## Search among crystals that contain niobium for a target minimum direct gap

We look for a crystal among 12 crystals that contain niobium with a minimum direct gap of 3.960 eV, to within 0.200 eV. Each run covers one candidate, with HSE06@PBE in GPAW 26.7.0. The structures used here had been relaxed with PBE. The candidates and their known mean atomic masses are listed below.

| candidate | structure | mean atomic mass (u) |
|---|---|---|
| NbTlC2 | P6_3mc | 80.3 |
| YNbO4 | P2/c | 41.0 |
| Sr2NbSbO6 | Pmm2 | 48.6 |
| Na2TaNbO6 | C2/c | 41.6 |
| Ba2NbBiO6 | Amm2 | 67.3 |
| Y2TaNbO8 | C222 | 48.3 |
| YNbO4 | P2_1 | 41.0 |
| RbLiNb2O6 | R32 | 37.4 |
| Li2TaNbO6 | Cm | 38.4 |
| Cs4NbInBr12 | R-3m | 94.3 |
| MgNb2O6 | P4_2/mnm | 34.0 |
| NbGaPb2O6 | P4/mmm | 67.3 |

Earlier results for crystals that contain niobium show that those with a higher mean atomic mass mostly have a smaller minimum direct gap. This guides the choice. We start with YNbO4 (P2_1). Its minimum direct gap comes out as 5.067 eV. Since the value is too high, we pick Sr2NbSbO6, whose mean atomic mass is higher at 48.6 u. The result is 2.327 eV. A straight line through the last two results puts the target at a mean atomic mass of about 44.1 u. Of the remaining candidates, Na2TaNbO6 comes nearest (41.6 u) and gives 5.956 eV. A straight line through the last two results meets the target at a mean atomic mass of about 45.5 u, so we calculate Y2TaNbO8, the nearest remaining at 48.3 u, and get 4.012 eV. This crystal fits the target within tolerance, so the search stops here.